This search varies the biaxial strain in the (001) plane for HfTiS4 (Cmmm) until its volume per atom comes within 0.070 Å³ of 22.204 Å³. Each run uses PBE in GPAW. Runs are possible only at 0, +1.5, +3 and +4.5 %.

The first run, at +4.5 %, gives 22.713 Å³. Because stretching a crystal usually gives it more volume, a value that is too high calls for a step toward +1.5 %. That run yields 21.806 Å³. The linear estimate from the last two runs is about +2.8 %. We run at +3 %, the closest available setting, and get 22.248 Å³. The value falls within the tolerance. No further run is needed.